The aim is to find the pressure at which ScAlN2 (P3m1) has a band gap of 3.26 eV, to within 0.01 eV. The runs use PBE in Quantum ESPRESSO 7.5. Only the settings 0, 3, 6 and 9 GPa are available, so the search is limited to these values.

We start at 0 GPa and get 3.16 eV. The value from the first run, made at the extreme setting, is too low. With only one direction left, we take 6 GPa next. The result is 3.30 eV.

A linear estimate based on the last two runs gives 4.3 GPa. Next is 3 GPa, the closest available setting, with a result of 3.26 eV. This is within the tolerance, so the search ends here.